# Search among crystals that contain barium for a given volume per atom

Using PET-OMAD-S in UPET, candidates from 9 crystals that contain barium are calculated one after another to find a volume per atom of 25.015 Å³, within 0.700 Å³.

The following table gives the mean atomic mass of each candidate, which is already known.

| candidate | structure | mean atomic mass (u) |
|---|---|---|
| BaSrHfTiO6 | Pmmm | 54.73 |
| BaHgAs | P6_3/mmc | 137.61 |
| Ba3MgS4 | Pm-3m | 70.57 |
| Ba2TlPCl2 | P-6m2 | 96.82 |
| Ba2YBiO6 | Fm-3m | 66.85 |
| BaSi2 | CdI2 type | 64.50 |
| Ba2CaN2 | I4/mmm | 68.55 |
| BaNaInP2 | P-4m2 | 67.42 |
| BaSr | CsCl type | 112.48 |

In earlier results for crystals that contain barium, the volume per atom is mostly larger where the mean atomic mass is higher. This is used to choose the next candidate.

For BaNaInP2, the first candidate, the volume per atom comes out as 34.142 Å³. The value lies above the target, so the search turns to a lower mean atomic mass and takes BaSrHfTiO6, at 54.73 u. This gives 13.089 Å³. The last two results, joined by a straight line, point to a mean atomic mass near 61.92 u. Next is BaSi2, whose mean atomic mass of 64.50 u is closest, and it gives 24.576 Å³. That value lies close enough to 25.015 Å³, and this crystal ends the search after three runs.